Which of 13 films with (010) faces that contain nitrogen has a band gap of 2.082 eV, to within 0.080 eV? To answer this, candidates are calculated one after another with PBEsol in Quantum ESPRESSO. For each candidate, the mean nearest-neighbour distance is available from earlier calculations. The values are as follows.

\begin{tabular}{lrrr}
\hline
candidate & crystal structure & film & mean nearest-neighbour distance (Å) \\
\hline
ScInN2(010) & Pna2\_1 & 3.5 Å & 2.004 \\
ScAlGaN3(010) & Imm2 & 4.3 Å & 2.067 \\
YScN2(010) & C2/m & 6.6 Å & 2.116 \\
Y2Sc2InN5(010) & Immm & 7.0 Å & 2.255 \\
Si2GeN4(010) & P2\_1/m & 4.5 Å & 1.700 \\
Zr3HfNbN5(010) & Imm2 & 4.5 Å & 2.189 \\
AlGa2N3(010) & Imm2 & 9.5 Å & 1.882 \\
Hf2W2N5(010) & C2/m & 8.5 Å & 2.056 \\
Al3InN4(010) & Cm & 6.4 Å & 1.863 \\
ZrTi2N3(010) & Immm & 6.5 Å & 2.087 \\
Zr2HfCN2(010) & Imm2 & 9.1 Å & 2.194 \\
B4PN3(010) & Cm & 6.8 Å & 1.564 \\
GaIn3N4(010) & Cm & 6.9 Å & 1.999 \\
\hline
\end{tabular}

The choice of candidates is guided by earlier results for films with (010) faces that contain nitrogen, in which a larger mean nearest-neighbour distance mostly accompanies a smaller band gap.

1. The search begins with Si2GeN4(010), which gives 0.717 eV.
2. This is too low, so a crystal with a smaller mean nearest-neighbour distance is taken next. The choice is B4PN3(010), with a mean nearest-neighbour distance of 1.564 Å, and it gives 2.006 eV.

The search among the crystals is therefore complete, with this crystal meeting the target of 2.082 eV.